### Which of the crystals of four elements reaches a wanted band gap

The question is which of 11 crystals of four elements reaches a band gap of 2.078 eV, within 0.090 eV. I compute the candidates one by one with PBE in CP2K. I used structures that had been relaxed beforehand with PBEsol.

Each candidate's mean atomic mass is known beforehand and appears below.

```
candidate           mean atomic mass (u)
Ag2BiPS4 (C2/m)                       73
CsLaNb2O7 (P4/mmm)                    52
AlB2AsP2 (Imm2)                       31
CsLiNb2O6 (R32)                       42
CoNiPtW (Pmmm)                       124
Sn5Te2Se2S (Cm)                      104
BaSc2Si2O8 (P-3)                      32
Hf2TiSiO8 (Imm2)                      47
CoPd3Pt2Si3 (Pm)                      95
NbAlPb2O6 (P4/mmm)                    63
Ca4SbAsO (I4mm)                       53
```

Earlier results for crystals of four elements show that those with a higher mean atomic mass mostly have a smaller band gap. I used this to choose among the candidates.

Starting with NbAlPb2O6, I obtain a band gap of 0.780 eV.

To bring the value up, I pick BaSc2Si2O8, with a lower mean atomic mass (32 u), and get 4.669 eV.

Drawing a straight line through the last two results, I expect the target at a mean atomic mass of about 53 u. Ca4SbAsO, with 53 u, is nearest and gives 1.151 eV.

From a straight line through the last two points, the target should lie at a mean atomic mass of about 47 u. Among the remaining crystals, Hf2TiSiO8 at 47 u is closest. It gives 2.258 eV.

A straight line through the last two results puts the target at a mean atomic mass of about 48 u. Of the remaining candidates, CsLaNb2O7 comes nearest (52 u), and it gives 1.531 eV.

I am ending the search without a match. From the results so far and the rule that guided the search, the crystal I want should have a mean atomic mass between 47 u and 52 u, but none of the untried candidates falls in that range. The closest result was that of Hf2TiSiO8, at 2.258 eV.